GaCuSeO (P3m1): pressure required for a given lattice parameter c

Task: find the pressure at which GaCuSeO (P3m1) has a lattice parameter c of 5.7650 Å (tolerance 0.0080 Å). Method: r2SCAN, in VASP. Restriction: the setting is limited to 0, 2.5, 5, 7.5 and 10 GPa.

The first run is at 0 GPa and gives 5.9196 Å.

The value is too high. Given that pressure usually shortens the lattice parameters, the appropriate next setting is 5 GPa. The run with 5 GPa gives 5.8336 Å.

A straight line through the last two runs reaches the target at about 9.0 GPa. The nearest available setting is 10 GPa, which gives 5.7603 Å.

This is close enough to the target, and the search ends here after three runs.

The runs, in order of execution:

\begin{tabular}{lr}
\hline
pressure (GPa) & c (Å) \\
\hline
0 & 5.9196 \\
5 & 5.8336 \\
10 & 5.7603 \\
\hline
\end{tabular}